### Search for a target work function among films that contain thallium

Among 9 films that contain thallium, we seek one with a work function of 5.168 eV within 0.070 eV. The work function is calculated for one candidate at a time with PBEsol in VASP 6.6.1.

The following table gives the mean nearest-neighbour distance of the candidates, taken from previous calculations.

```
candidate          crystal structure                     film  mean nearest-neighbour distance (Å)
Tl2SnPbTe4(100)                    –   7 Å, Tl at the surface                                3.048
TlNi2Se2(101)                 I4/mmm                   11.0 Å                                2.418
TlCu2S2(101)                  I4/mmm                    3.6 Å                                2.348
Mg3Al4Tl2Cu3(001)                  –  11 Å, Tl at the surface                                2.598
BaMg2Tl(110)                 Heusler                   10.8 Å                                3.208
LaTl3(111)                Cu3Au type                    5.5 Å                                3.117
Tl2BiSbSe4(010)                 C2/m                    6.3 Å                                2.901
TlCu2Se2(101)                 I4/mmm                   11.0 Å                                2.545
TlAuP2(11-20)                    R3m                    4.0 Å                                2.364
```

Among films that contain thallium, previous calculations indicate that a larger mean nearest-neighbour distance generally accompanies a smaller work function, and the selection is made accordingly.

1. We begin with Tl2BiSbSe4(010), for which the work function comes out as 4.271 eV.
2. The result being too low, the search proceeds to Mg3Al4Tl2Cu3(001), whose mean nearest-neighbour distance of 2.598 Å is smaller. It returns 4.120 eV.
3. For Mg3Al4Tl2Cu3(001), the value departed from the target against expectation, so the mean nearest-neighbour distance alone does not determine the outcome. The search proceeds nonetheless. With the result too low, TlCu2S2(101) is selected for its smaller mean nearest-neighbour distance (2.348 Å). Its calculated value is 5.160 eV.

This crystal is therefore the one sought, and the search ends after three runs.